Finding the biaxial strain in the (001) plane at which Cs2PbO3 (Cmcm) reaches the wanted minimum direct gap

The question here is at which biaxial strain in the (001) plane the minimum direct gap of Cs2PbO3 (Cmcm) reaches 2.844 eV, within 0.010 eV. I answered it with HSE06@PBE calculations in GPAW 26.7.0. I should mention that the geometries were relaxed with PBEsol before these calculations were done. Keep in mind that we can run it at 0, +1, +2 and +3 %, and at no other setting.

Starting at 0 %, the result was 2.972 eV. The first run was at one end of the available settings, and its result came out too high. That leaves only the settings on one side, so the next run used +2 %, which gives 2.844 eV. This result is close enough to 2.844 eV, so no further runs are needed. The search took two runs in total.